## Search among crystals that contain gallium for a target minimum direct gap

Among 14 crystals that contain gallium, a minimum direct gap of 4.7 eV, within 0.1 eV, is sought. Each candidate is calculated in turn with HSE06@PBE in GPAW. Before these calculations, each structure was relaxed with r2SCAN.

The following table gives the known mean atomic mass of each candidate.

\begin{tabular}{lrr}
\hline
candidate & structure & mean atomic mass (u) \\
\hline
AlGaIn4N6 & Cm & 53 \\
Ga2InP3 & P6\_3mc & 58 \\
Al6GaSbAs6 & Cm & 57 \\
Ga2InP3 & Cmc2\_1 & 58 \\
SrGa2Te4 & Cccm & 105 \\
Al2GaN3 & C222 & 28 \\
YGaIn2N4 & Cm & 56 \\
GaAs & R-3m & 72 \\
MgGa2O4 & Imma & 33 \\
YGaO3 & Pnma & 41 \\
GaBP2 & R3m & 36 \\
AlGa5N6 & P31m & 38 \\
NbGaO4 & P2\_1/c & 38 \\
Al3Ga2P5 & Cm & 38 \\
\hline
\end{tabular}

Among crystals that contain gallium, those with a higher mean atomic mass have mostly had a smaller minimum direct gap in earlier results, and the search uses this. First candidate: Al6GaSbAs6. Its minimum direct gap comes out as 1.7 eV. The value falls short of the target, so the next candidate has a lower mean atomic mass. Al2GaN3, at 28 u, gives 4.6 eV. This meets the target within the tolerance, so the search ends here with this crystal.